This part of the work searches over biaxial strain in the (001) plane for ZnGa4Ni (C2/m) until its volume per atom matches 16.649 Å³ to within 0.020 Å³, using MACE-MPA-0 calculations in MACE. For now, the set of settings we can run is limited to -2.25, -1.5, -0.75 and 0 %.

Starting from 0 %, we get 16.968 Å³. So far the result is too high. Since stretching a crystal usually gives it more volume, we moved to -0.75 % next, and that gave 16.846 Å³. A straight line through the last two runs reaches the target at about -1.96 %. The nearest setting we can use is -2.25 %, which gives 16.647 Å³. With that inside the tolerance, we can stop. The search used three runs altogether.